# Target mean nearest-neighbour distance among crystals that contain barium

Target: mean nearest-neighbour distance of 3.16 Å (tolerance 0.04 Å). Candidates: 10 crystals that contain barium. Method: PET-MAD-S 1.6+D3(BJ), UPET 0.3.1, one candidate per run. Mean atomic mass is already known for each candidate:

\begin{tabular}{lrr}
\hline
candidate & structure & mean atomic mass (u) \\
\hline
BaLiAgGeSe4 & I-4 & 80.1 \\
Ba6BiAsN2 & Fm-3m & 113.6 \\
BaCaTi2O6 & P4/mmm & 36.9 \\
BaZnBiF & P4/nmm & 107.7 \\
Ba2Cd2BiAsF2 & P4mm & 102.7 \\
Rb2BaZnF6 & P4/mmm & 48.8 \\
Ba2ZrTiO6 & Fm-3m & 51.0 \\
BaI2 & P-62m & 130.4 \\
BaZr3O6 & R32 & 50.7 \\
BaMg2As2 & P-3m1 & 67.2 \\
\hline
\end{tabular}

Earlier results for crystals that contain barium show that those with a higher mean atomic mass mostly have a larger mean nearest-neighbour distance. This guides the choice of candidates.

The search starts with Ba2Cd2BiAsF2, which gives 2.74 Å. Since the value is below the target, BaI2 is chosen for its higher mean atomic mass (130.4 u). Result: 3.55 Å. Linear estimate from the last two results: mean atomic mass ≈ 117.1 u. Nearest remaining candidate: Ba6BiAsN2 (113.6 u), result 2.93 Å. Status: no match. Expected mean atomic mass range, from the results so far and the search rule: 113.6 u to 130.4 u. Untried candidates in that range: none. Closest result: Ba6BiAsN2, with 2.93 Å.